The question is which share of Bi replaced by Ru brings the lattice parameter a of Bi2SeO2 (I4/mmm) to 3.9255 Å, within 0.0010 Å. It is answered by MACE-MPA-0 calculations carried out with MACE 0.3.16. Runs are available at 0, 3.85, 6.25 and 10 % and at no intermediate or further settings.

A first run at 0 % results in 3.9323 Å. With the first run at the edge of the range giving too high a value, the search could only move in one direction. 3.85 % was therefore used next and gave 3.9256 Å. Since this is close enough to 3.9255 Å, the search is complete.